### Strain along [010] under uniaxial stress as a means of setting the minimum direct gap of CsPbBr3 (Amm2)

For CsPbBr3 (Amm2), the strain along [010] under uniaxial stress is sought that yields a minimum direct gap of 1.625 eV, with a tolerance of 0.006 eV. Answers are obtained from PBEsol calculations carried out with GPAW. In the present work, only the settings -1.2, 0, +1.2 and +2.4 % were accessible to calculation.

The search starts at 0 % and returns 1.590 eV. The value lies below the target. To establish the direction of change, a second run at +1.2 % is made, giving 1.623 eV. The value thus meets the target of 1.625 eV within the stated tolerance, and the search ends here after two runs.